Adjusting biaxial strain in the (0001) plane to reach a target density in Hf2WMo3N6 (P3m1)

This search looks for the biaxial strain in the (0001) plane that brings the density of Hf2WMo3N6 (P3m1) to 12.45 g/cm³ within 0.03 g/cm³. All runs use PET-OMAD-S in UPET. For now, the runs are limited to the settings -2.25, -1.5, -0.75 and 0 %.

The first run, at -1.5 %, gives 12.39 g/cm³.

At present the value is too low. Physics tells us that stretching a crystal usually lowers its density, so -2.25 % comes next. Its result is 12.53 g/cm³. The search ends without a setting that meets the tolerance. Results for the neighbouring settings -2.25 % and -1.5 % bracket 12.45 g/cm³, yet both miss it. Closest is -1.5 %, with 12.39 g/cm³, and linear interpolation places the target near -1.82 %.